### Searching crystals of space group C2/m that contain oxygen for a target volume per atom

Using VASP at the PBEsol level, we looked for a crystal among 10 crystals of space group C2/m that contain oxygen whose volume per atom is 10.024 Å³, within 0.200 Å³, one calculation at a time.

For all candidates the mean atomic mass is already available:

| candidate | mean atomic mass (u) |
|---|---|
| NaCu7O4 | 44 |
| LiZr2SbO6 | 41 |
| La2YCu3O6 | 54 |
| La4SiO8 | 55 |
| Li2AlGaO4 | 22 |
| La4InCuO8 | 62 |
| CoH4Cl2O2 | 18 |
| KCuO2 | 34 |
| Mn5O8 | 31 |
| Mg2GeSnO6 | 34 |

Among earlier results for crystals of space group C2/m that contain oxygen, those with a higher mean atomic mass mostly have a larger volume per atom, which guides the choice here.

Starting with NaCu7O4, we obtain 13.416 Å³. Above the target, hence a lower mean atomic mass: Mn5O8, with 31 u, gives 9.983 Å³. So this is the one, and the search is complete after two runs.